The goal is an in-plane stress of 1.3 GPa, within 0.2 GPa, for TiGa5Cu2 (I4/mmm), and the setting we vary is the biaxial strain in the (001) plane. All runs use r2SCAN in VASP. The calculations can only be carried out at -1, -0.5, +0.5 and +1 %, so the answer has to come from among these settings.

At -0.5 %, the first calculation yields -0.8 GPa. Our current value is too low. Physics points the way here: more stretching needs more tensile stress. Following that, we moved to +1 % and obtained 1.3 GPa. The result is within the tolerance, which completes the search after two runs.